Using UPET 0.3.1 with PET-OMat-S, the search determines the strain along [110] under uniaxial stress at which the volume per atom of LiPt7 (Fm-3m) equals 15.165 Å³, within a tolerance of 0.007 Å³. Runs are possible only at the following settings: -0.8, 0, +0.8 and +1.6 %.

Starting at +0.8 %, the workflow obtains 15.145 Å³. The value obtained so far is too low. Because stretching a crystal usually gives it more volume, the search moves to +1.6 %, which gives 15.178 Å³. Between +0.8 % and +1.6 %, two neighbouring settings, the result crosses the target of 15.165 Å³, although neither run lands within the tolerance. The workflow reports +1.6 % as the closest, with 15.178 Å³, and notes that interpolating linearly between the two results gives about +1.28 %.